The question is at what strain along [0001] under uniaxial stress the minimum direct gap of Lu2O3 (P-3m1) equals 4.11 eV, give or take 0.01 eV. Each run is a PBE calculation in VASP 6.6.1. Calculations can be done at -0.8, 0, +0.8 and +1.6 % and at no other setting.

A first run at 0 % comes out at 4.08 eV. That falls short of the target. A second run at +0.8 % should show the direction, and it gives 4.05 eV.

Going by a straight line through the last two results, the target should be near −0.80 %. At −0.8 %, the nearest setting, we get 4.11 eV. That is within the tolerance, so the search stops here.